This section determines the pressure required for H2C9S2I2N2 (P-1) to reach a lattice parameter a of 6.193 Å within 0.030 Å. All runs were performed in the unnamed code at the r2SCAN+rVV10 level. Only the settings 0, 2, 4 and 6 GPa can be used for the runs.

The first setting tested was 0 GPa, giving 6.712 Å. As the result is too high and pressure usually shortens the lattice parameters, the search was moved accordingly. With 2 GPa, 6.449 Å was obtained. A linear estimate from the last two results places the target near 3.9 GPa. The closest available setting is 4 GPa, which gave 6.296 Å. Joining the last two results by a straight line puts the target at roughly 5.3 GPa. At 6 GPa, the nearest available setting, the result was 6.180 Å. The required value of 6.193 Å is reproduced within the tolerance. No further settings were tried.